# Al2PN (P3m1): adjusting biaxial strain in the (0001) plane to reach a set mean nearest-neighbour distance

The mean nearest-neighbour distance of Al2PN (P3m1) should come to 2.0436 Å, within 0.0009 Å. The biaxial strain in the (0001) plane that achieves this is sought with PBE in VASP 6.6.1. Runs are possible only at -0.75, 0, +0.75 and +1.5 %.

Starting at +0.75 % yields 2.0414 Å. The value so far is too low. Since stretching a crystal usually moves its atoms apart, the next setting is +1.5 %. It gives 2.0460 Å. The search ends without a match. Between the neighbouring settings +0.75 % and +1.5 % the target of 2.0436 Å is crossed, yet both results miss the tolerance. +0.75 % comes closest, at 2.0414 Å. Linear interpolation puts the target near +1.11 %.